Question: which of these 14 crystals that contain zinc reaches a maximum zone-centre phonon frequency without LO shift of 115.5 cm⁻¹, within 20.0 cm⁻¹? I answer it by calculating candidates one by one with SevenNet-l3i5 in SevenNet 0.13.0. The table below shows the mean nearest-neighbour distance for every candidate, taken from earlier calculations.

```
candidate   structure  mean nearest-neighbour distance (Å)
ZnGeSbP    I2_12_12_1                                 2.47
ZnGa2PbO6       P-6m2                                 2.06
ZnCu3O4          Pmm2                                 1.99
Zn5CuO6         P-4m2                                 2.00
ZnHgPb6S8        P2/m                                 2.66
Zn2TeSe          P3m1                                 2.54
Zn4SiS6            Cc                                 2.26
ZnNiCu2        P4/mmm                                 2.53
ZnGa2Ir2       I4/mmm                                 2.63
Zn3Bi2          Pn-3m                                 2.86
Zn3CdO4         P-43m                                 2.04
MgZn3Se4        Pm-3m                                 2.71
Zn4SiGeO8        P3m1                                 1.83
Zn5Te4S           R3m                                 2.58
```

I choose using a trend from earlier results for crystals that contain zinc: where the mean nearest-neighbour distance is larger, the maximum zone-centre phonon frequency without LO shift is mostly lower. First I calculate Zn4SiGeO8: 866.9 cm⁻¹. The result is above the target. Next I try MgZn3Se4, whose mean nearest-neighbour distance is larger (2.71 Å), and obtain 212.5 cm⁻¹. Linear estimate: a mean nearest-neighbour distance of about 2.84 Å. Among the remaining crystals Zn3Bi2 is closest, with 2.86 Å, and I find 103.2 cm⁻¹. The result is within the tolerance, so this is the crystal I wanted.